This section locates the biaxial strain in the (001) plane at which the calculated mean nearest-neighbour distance of Sr2HfRuO6 (P4/mcc) equals 2.164 Å, within 0.002 Å. All runs use PBE in VASP. Calculations are available only at -1.2, 0, +1.2 and +2.4 %.

A first calculation at 0 % returns 2.144 Å.

The value obtained so far is too low. It is known that stretching a crystal usually moves its atoms apart, so the search moves to +2.4 % and obtains 2.164 Å. No further adjustment is required, as this result meets the tolerance.